The band gap of Si2GeSnO8 (Immm) depends on the strain along [100] under uniaxial stress. Target: 2.58 eV, tolerance 0.01 eV. Each run is a PBEsol calculation in VASP. The calculations cover -2, -1, 0, +1 and +2 %. No other settings are available.

At 0 %, the first calculation gives 2.45 eV. The result falls short. A second setting is needed to see the slope. At -2 % we get 2.59 eV. Result accepted: -2 %, with 2.59 eV. Total: two runs. By interpolation, the setting for exactly 2.58 eV is about -1.86 %.